Volume per atom of Ru3Mo (P-6m2) as a function of strain along [11-20] under uniaxial stress

We want the strain along [11-20] under uniaxial stress at which Ru3Mo (P-6m2) has a volume per atom of 14.32 Å³, with a tolerance of 0.01 Å³. Each run is a PBE calculation in GPAW. The available settings are -1.5, 0, +1.5 and +3 %. Values between them cannot be run.

We start at 0 %. The result is 14.23 Å³. The next run uses +3 % and gives 14.41 Å³. This choice follows from two facts: the value so far is too low, and stretching a crystal usually gives it more volume. The linear estimate from the last two runs is about +1.5 %. At +1.5 %, the nearest available setting, the result is 14.32 Å³. This result is within the tolerance, and the search ends after three runs.